Finding a crystal with a given transverse speed of sound among crystals that contain zinc

Aim of this series: pick out, from 16 crystals that contain zinc, a crystal with a transverse speed of sound of 2.317 km/s within 0.050 km/s, calculating one candidate at a time with Stillinger-Weber in LAMMPS 22 Jul 2025.

Listed below is the mean atomic mass of each candidate, known in advance.

\begin{tabular}{lrr}
\hline
candidate & structure & mean atomic mass (u) \\
\hline
ZnCd3SeS3 & Pm & 72.22 \\
Zn2Cd3Te2Se2S & Cm & 91.32 \\
Zn4TeSe2S & Pmm2 & 72.39 \\
Zn2Cd3SeS4 & R3m & 67.52 \\
ZnCdTeSe & Pmm2 & 96.09 \\
ZnCdHgTe3 & Imm2 & 126.86 \\
ZnCd4Te4Se & R3m & 110.44 \\
Zn8Te3Se2S3 & Pm & 72.50 \\
ZnHg3TeSe2S & Pm & 123.09 \\
ZnCd3TeSe2S & Pm & 90.03 \\
Zn2TeSe & R3m & 84.33 \\
ZnHg2Te2S & P3m1 & 125.64 \\
Zn4TeSeS2 & Pm & 66.53 \\
Zn2CdTeS2 & P3m1 & 72.48 \\
ZnHgTeS & P-4m2 & 106.41 \\
Zn5Te4Se & Cm & 91.63 \\
\hline
\end{tabular}

For crystals that contain zinc, earlier results showed mean atomic mass and transverse speed of sound moving in opposite directions: where the mean atomic mass was higher, the transverse speed of sound was mostly lower. The candidates were chosen accordingly.

The search began with Zn8Te3Se2S3. Result: 2.601 km/s. Above target, so the search went to Zn2TeSe, whose mean atomic mass of 84.33 u is higher. Result: 2.448 km/s. Fitting a straight line to the last two results pointed to a mean atomic mass of about 94.46 u. Next was ZnCdTeSe, with 96.09 u, the nearest available. Result: 2.127 km/s. A straight line through the last two results put the target at a mean atomic mass of about 89.13 u. Of those left, ZnCd3TeSe2S came nearest (90.03 u) and gave 2.338 km/s. That matched the target of 2.317 km/s within the tolerance, and the search among crystals stopped here.